MgCdSn2O6 (Pmn2_1): the biaxial strain in the (001) plane that gives a chosen band gap

This search looks for the biaxial strain in the (001) plane that gives MgCdSn2O6 (Pmn2_1) a band gap of 1.564 eV, within 0.008 eV. All runs use PBEsol in VASP. The available settings are -1.5, -0.75, 0, +0.75 and +1.5 %. No others can be run.

First setting −1.5 %. The value comes out as 1.595 eV. An extreme setting was used for the first run. The value it gave was too high. The search can only move one way from there. 0 % came next. It gave 1.561 eV. The value is within the tolerance. The target was 1.564 eV. Runs made: two runs. By interpolation, the setting for exactly 1.564 eV is about −0.132 %.